Among 10 films that contain silicon, the search looks for one with a work function of 4.8 eV, within 0.1 eV. Each candidate is calculated separately with r2SCAN in the unnamed code.

The following table lists the mean nearest-neighbour distance for each candidate, taken from earlier calculations.

```
candidate       crystal structure    film  mean nearest-neighbour distance (Å)
HfCo2Si2(100)              I4/mmm   7.4 Å                                2.317
NbSi2(100)                 I4/mmm   4.9 Å                                2.561
NiPdSiGe(010)              Pmc2_1  11.9 Å                                2.352
CoSi2(110)               fluorite   9.4 Å                                2.282
CoIrSiGe(001)                P2_1   9.4 Å                                2.338
TiRu2Si(110)              Heusler  10.5 Å                                2.536
NiPtSiGe(010)              P2_1/m   7.2 Å                                2.306
W2MoSi5Ge(010)                 Cm   4.6 Å                                2.487
LaRhSi3(100)                 I4mm   6.4 Å                                2.530
ZrNi2Si2(100)              I4/mmm  11.2 Å                                2.347
```

The choice of candidate follows a trend from earlier results for films that contain silicon: where the mean nearest-neighbour distance is larger, the work function is mostly smaller.

The search starts with CoSi2(110), which gives 5.0 eV. Since the value is above the target, a crystal with a larger mean nearest-neighbour distance is chosen next. This is ZrNi2Si2(100), at 2.347 Å, and it gives 4.6 eV. Drawing a straight line through the last two results places the target near a mean nearest-neighbour distance of 2.314 Å. Next is HfCo2Si2(100) (2.317 Å), which gives 4.6 eV. To raise the result, the search moves to a smaller mean nearest-neighbour distance, choosing NiPtSiGe(010) (2.306 Å). Its result is 4.8 eV. This crystal meets the target of 4.8 eV, found after four runs.